At which pressure does the mean nearest-neighbour distance of Ni3AgSn2Sb (Cm) reach 2.490 Å, within 0.003 Å? Calculations with WC in SIESTA 5.4.2 answer this. The available settings are limited to 0, 4, 8, 12 and 16 GPa.

At 0 GPa, the first calculation gives 2.539 Å.

So far the value is too high. It is known that pressure usually brings the atoms closer together. This points to 4 GPa as the next setting. The result is 2.516 Å.

A straight line through the last two runs reaches the target near 8.5 GPa. The nearest available setting is 8 GPa, which gives 2.496 Å.

The last step went the right way, but not far enough. The next run goes further, to 16 GPa. It gives 2.462 Å.

The target lies between the results at 8 GPa and 16 GPa. So the next run is at 12 GPa, between them. It gives 2.479 Å.

The search ends without a match. Between the neighbouring settings 8 GPa and 12 GPa, the results bracket 2.490 Å. Neither is close enough. The best is 8 GPa, with 2.496 Å. A straight line puts the target at about 9.4 GPa.